We search for the pressure that brings the lattice parameter a of Ba2Au3Sb3O8 (R32) to 8.9407 Å within 0.0090 Å, using PBE in Quantum ESPRESSO. Runs are available at 0, 2.5, 5 and 7.5 GPa and at no other setting.

A first calculation at 0 GPa gives 9.0694 Å.

It is known that pressure usually shortens the lattice parameters. As the present result is too high, the search continues with 5 GPa and finds 8.9370 Å.

With this the search reaches 8.9407 Å within the tolerance and stops.